The task is to identify, from 12 crystals of space group F-43m, a crystal whose formation energy equals -2.939 eV/atom within 0.100 eV/atom. I proceed candidate by candidate, calculating the formation energy with PBEsol in VASP 6.6.1. I list here the mean atomic mass of the candidates, a quantity already available for all of them.

| candidate | mean atomic mass (u) |
|---|---|
| TbLuCr4 | 90 |
| FeNi4CuS8 | 44 |
| CsRbPtCl6 | 70 |
| BaNaZrNbO6 | 44 |
| Fe2PtPb | 128 |
| K2NaCoF6 | 27 |
| KLaZrBiO6 | 57 |
| KLiVF6 | 23 |
| ReTeS | 115 |
| Li2HgBi | 106 |
| Li5SbO | 25 |
| LiAlPtSn | 87 |

Earlier results for crystals of space group F-43m show that those with a higher mean atomic mass mostly have a higher formation energy. I use this to guide the choice of the next candidate. The search starts with ReTeS. Its formation energy is -0.419 eV/atom. This is too high, so I turned to a crystal with a lower mean atomic mass: FeNi4CuS8, whose mean atomic mass is 44 u. It gives -0.434 eV/atom. Too high. The next choice is therefore KLiVF6, with a lower mean atomic mass of 23 u. Its result is -2.934 eV/atom. KLiVF6 meets the target of -2.939 eV/atom with -2.934 eV/atom, after three runs.